The candidates are 13 crystals that contain silicon. The goal is a band gap of 2.0 eV, within 0.2 eV. We calculate the band gap of one candidate after another, with revPBE in Quantum ESPRESSO 7.5. The geometries used here were relaxed with another method, PBEsol. Known values of the mean atomic mass for all candidates:

| candidate | mean atomic mass (u) |
|---|---|
| YScSi3N4O3 (Cmm2) | 26.8 |
| LiAlSi2O6 (C2/c) | 18.6 |
| SiGeSn2Te8 (P-42m) | 113.2 |
| TaSiC2 (P3m1) | 58.3 |
| SiC (wurtzite) | 20.0 |
| TiSi2 (Cmcm) | 34.7 |
| HfSiO4 (Cmmm) | 45.1 |
| SiGeSn2O8 (Cmmm) | 38.8 |
| YRu3Si2 (P6/mmm) | 74.7 |
| Si3GeC2 (I-4m2) | 30.2 |
| Ti2SiO6 (C2) | 24.4 |
| HfSiC2 (P3m1) | 57.6 |
| SiO2 (rutile) | 20.0 |

We choose by mean atomic mass. For crystals that contain silicon, a higher mean atomic mass has mostly gone with a smaller band gap.

The calculation for SiC comes first. It gives a band gap of 2.4 eV. The result is above the target. We pick a crystal with a higher mean atomic mass. This is Ti2SiO6, at 24.4 u. It gives 3.7 eV. Ti2SiO6 went the wrong way, against the rule of thumb. The mean atomic mass alone does not decide the result. We continue. We are above the target. So we look for a higher mean atomic mass. HfSiO4, at 45.1 u, gives 2.0 eV. The result meets 2.0 eV. This is the crystal we sought, found after three runs.